This section searches 8 crystals of the CsCl type for a density of 13.442 g/cm³ within 0.300 g/cm³. Each candidate is calculated in turn with PBE in GPAW 26.7.0.

The mean atomic mass of each candidate is already known and appears in the following table.

\begin{tabular}{lr}
\hline
candidate & mean atomic mass (u) \\
\hline
NaS & 27.5 \\
PdSi & 67.3 \\
NbFe & 74.4 \\
AgAu & 152.4 \\
TiOs & 119.0 \\
InSn & 116.8 \\
PtSi & 111.6 \\
BeNi & 33.9 \\
\hline
\end{tabular}

Earlier results for crystals of the CsCl type show that those with a higher mean atomic mass mostly have a higher density. This guides the choice of candidates.

We calculate BeNi first and obtain 6.282 g/cm³. We continue with PtSi, whose mean atomic mass is higher at 111.6 u, because the last result is too low. This yields 12.656 g/cm³. A straight line through the last two results crosses the target at a mean atomic mass near 121.2 u. We therefore calculate TiOs, whose mean atomic mass of 119.0 u is closest, and get 13.366 g/cm³. The result matches the target within the tolerance, which identifies this crystal as the one sought.